**Finding the biaxial strain in the (100) plane that gives MoP2 (Cmc2_1) a chosen volume per atom**

The volume per atom of MoP2 (Cmc2_1) is to be brought to 15.19 Å³, within 0.04 Å³, by choosing the biaxial strain in the (100) plane. PET-MAD-S 1.6 calculations in UPET are used. The possible settings are -2, -1, 0, +1 and +2 %. Values between them were not calculated.

The first run is made at 0 %. The result is 14.81 Å³. The result so far was too low. Since stretching a crystal usually gives it more volume, the next run used +1 %. It gave 15.02 Å³. A straight line through the last two runs reaches the target at about +1.8 %. The nearest available setting is +2 %. It gives 15.21 Å³. This is close enough to the target. The search took three runs in all.

All runs are given in the following table. They appear in the order in which they were made.

```
strain (%),volume per atom (Å³)
0,14.81
1,15.02
2,15.21
```